Using UPET 0.3.1 at the PET-OMat-S level, we search for the pressure that brings the lattice parameter a of Ga2TeS (P4/mmm) to 4.047 Å within 0.005 Å. The accessible settings are limited to 0, 1, 2 and 4 GPa.

Starting from 1 GPa, the result is 4.009 Å.
Physical reasoning sets the next step: pressure usually shortens the lattice parameters. As the value is too low, the search continues at 0 GPa and obtains 4.045 Å.
Since this matches the target of 4.047 Å within the tolerance, no further runs are needed.